The question addressed was which of 11 crystals of space group Cm attains a minimum optical phonon frequency of 19.4 cm⁻¹, within 3.0 cm⁻¹. The minimum optical phonon frequency was calculated successively for single candidates, using MACE-MPA-0 with MACE. From earlier calculations, the following values of bulk modulus are available for the candidates.

```
candidate    bulk modulus (GPa)
In6PN5                       97
Al3InSe6                     52
In6As5P                      55
Co3RuSi2Ge2                 179
Hg2SeS                       43
Co5NiPd                     193
Y2HfTiO7                    114
HfIn2GeO7                   111
Al5Cu3Rh2                   130
Ge13C3                       89
AlGa2In3Sb6                  45
```

Among crystals of space group Cm, a higher bulk modulus has mostly been found together with a higher minimum optical phonon frequency in earlier results. The choice of the next candidate is guided by this. Co3RuSi2Ge2 was calculated first, yielding a minimum optical phonon frequency of 104.7 cm⁻¹. A result above the target was obtained, so Hg2SeS was selected, having a lower bulk modulus of 43 GPa. The calculation gave 19.5 cm⁻¹. The target of 19.4 cm⁻¹ is thus met within the tolerance, and the search is concluded after two runs.